Using UPET 0.3.1 with PET-OMAD-S, we search for the biaxial strain in the (001) plane that brings the mean nearest-neighbour distance of Sc4GeSnTe8 (C222) to 2.907 Å within 0.002 Å. Calculations are available only at 0, +1, +2 and +3 %.

A first calculation at 0 % yields 2.872 Å. With the value too low, the next step follows from physics: stretching a crystal usually moves its atoms apart. Hence +2 %, giving 2.897 Å.

A straight line through the last two runs reaches the target at about +2.8 %. The nearest available setting, +3 %, gives 2.908 Å. The result lies within tolerance, so the search stops after three runs.

Runs are summarized below in the sequence in which they were carried out.

```
strain (%)	mean nearest-neighbour distance (Å)
0	2.872
2	2.897
3	2.908
```